At which share of W replaced by Nb does the formation energy of WSeS (Cm) reach -0.818 eV/atom, within 0.010 eV/atom? I answer this question with PBE+D3(BJ) calculations in GPAW 26.7.0. The settings at which I am able to carry out runs are 0, 25, 50, 75 and 100 %.

I begin at 0 %, which gives -0.758 eV/atom.

Since I began at an extreme setting and the value was too high, every remaining candidate lies on one side of it. I therefore move to 25 % and obtain -0.822 eV/atom.

That meets the tolerance, and the search is complete.

Interpolating between the runs, I would reach exactly -0.818 eV/atom at about 23.4 %.